### Finding the strain along [100] under uniaxial stress that gives GaInSbP (Pm) a chosen volume per atom

The question is which strain along [100] under uniaxial stress brings the volume per atom of GaInSbP (Pm) to 26.73 Å³, within 0.01 Å³. Runs with PBEsol in VASP are used to find it. Only the settings -2.25, -1.5, -0.75 and 0 % are accessible in the calculations.

The first run, at 0 %, gives 26.81 Å³.
The last result was too high. The correction follows from the fact that stretching a crystal usually gives it more volume. The next run was made at -0.75 %. This gave 26.73 Å³.
This value is within the tolerance. The search ends after two runs.